The target is a band gap of 0.42 eV, within 0.05 eV. There are 12 sheets that contain scandium to choose from. Each is calculated in turn with PBEsol in the unnamed plane-wave code. Earlier calculations report the mean nearest-neighbour distance for all candidates. The values are collected in the following table.

| candidate | mean nearest-neighbour distance (Å) |
|---|---|
| Sc2TeSeS | 2.628 |
| Sc2P2Te2SeS3 | 2.375 |
| Sc2SnTe4 | 2.927 |
| Li3ScGa2S6 | 2.341 |
| Sc2SbAsTe3Se3 | 2.707 |
| ScAsTeSe2 | 2.716 |
| Sc2As2Te2SeS3 | 2.502 |
| Sc2Sb2Te2SeS3 | 2.664 |
| ScBiSb2Se6 | 2.730 |
| Sc6Te4Se4S | 2.705 |
| ScInTe3 | 2.865 |
| Sc2Te3 | 2.850 |

Earlier results for sheets that contain scandium show a trend. Those with a larger mean nearest-neighbour distance mostly have a smaller band gap. We use this to guide the choice. First, Sc2SbAsTe3Se3 is calculated. The result is 0.92 eV. This is too high, so the next candidate has a larger mean nearest-neighbour distance: Sc2Te3, with 2.850 Å. It gives 0.41 eV. The result is close enough to the target of 0.42 eV. This crystal is the answer, found after two runs.